The task is set for Ga2O3 (C2/m). At which share of Ga replaced by Al does its mean nearest-neighbour distance come to 1.868 Å, within 0.004 Å? Calculations with PET-OMAD-S in UPET 0.3.1 are used to answer this. No settings other than 0, 25, 50, 75 and 100 % can be used for the runs.

First, 75 % is tried. It gives 1.803 Å. The value is too low. Which way to go cannot be told from one run. A second run at 25 % gives 1.857 Å.

The direction was right, but the step was too short. The next run is made at 0 %. The result is 1.868 Å. This lies within the tolerance of the target. The search is finished after three runs.